Reaching a chosen density in CdSnSe2 (P4/mmm) by adjusting the strain along [001] under uniaxial stress

This work finds, by MS2 calculations with VASP, the strain along [001] under uniaxial stress for which the density of CdSnSe2 (P4/mmm) equals 6.69 g/cm³ to within 0.01 g/cm³. Runs are available at -2.4, -1.2, 0, +1.2 and +2.4 % and at no intermediate values.

Starting from −1.2 %, the result is 6.66 g/cm³. At this stage the result is too low. It is known that stretching a crystal usually lowers its density. The search therefore moves to −2.4 %, which yields 6.71 g/cm³. Although the target of 6.69 g/cm³ falls between the results for −2.4 % and −1.2 %, neither neighbouring setting is within the tolerance. The nearest result, 6.71 g/cm³, comes from −2.4 %. Interpolating linearly gives an estimate of about −1.9 %.